Calculations with PBEsol in VASP 6.6.1 are used to search 8 crystals of space group P6_3/mmc that contain silver for a bulk modulus of 24.86 GPa, within 4.00 GPa. One candidate is calculated at a time. Values of the formation energy from earlier calculations are available for all candidates and are tabulated below.

| candidate | formation energy (eV/atom) |
|---|---|
| BaAgAs | -0.812 |
| AlAgO2 | -2.062 |
| Li3Ag | -0.124 |
| InAgO2 | -1.107 |
| MgAgBO3 | -1.953 |
| YAgO2 | -2.348 |
| CaAgAs | -0.760 |
| GaAgO2 | -1.328 |

Previous results for crystals of space group P6_3/mmc that contain silver suggest that a higher formation energy is mostly accompanied by a lower bulk modulus. The next candidate is chosen on this basis.

A first calculation, for YAgO2, gives 117.30 GPa. To lower the result, the next crystal has a higher formation energy: InAgO2, at -1.107 eV/atom. Its calculation gives 123.63 GPa. The calculation for InAgO2 runs against the rule of thumb, moving the result away from the target. Other influences besides the formation energy must be present. The search continues. With the result too high, a candidate with a higher formation energy is selected, namely CaAgAs at -0.760 eV/atom. It yields 61.12 GPa. Since the result exceeds the target, the next candidate should have a higher formation energy. This is Li3Ag (-0.124 eV/atom), which gives 27.22 GPa. This is the crystal that was sought, and the search ends.